The search concerns NbSe2 (CdI2 type) and asks which biaxial strain in the (0001) plane brings its density to 6.591 g/cm³, within 0.010 g/cm³. The answer is obtained from rev-vdW-DF2 calculations in CP2K. Calculations are available only at -3, -2, -1 and 0 %.

The search begins at -2 %, where the result is 6.500 g/cm³.

The value obtained so far is too low. Since stretching a crystal usually lowers its density, the next setting is -3 %, which gives 6.589 g/cm³. This is within the tolerance of the target, and the search ends here.